The aim is to find the pressure at which the change in volume per atom of ScGa3N4 (P-6m2) reaches −2.303 %, within 0.200 %. This is determined by calculations with PBE in VASP. The admissible settings for a run are limited to 1.5, 3, 4.5 and 6 GPa.

At 4.5 GPa, the first run yields −2.681 %.

With the value too low and the trend unknown, the next run is placed at 3 GPa, giving −1.832 %. Between the adjacent settings 3 GPa and 4.5 GPa the calculated value passes the target of −2.303 %, but neither result is within the tolerance. Interpolating linearly gives an estimated setting of about 3.8 GPa. The closest result obtained is that for 4.5 GPa, −2.681 %.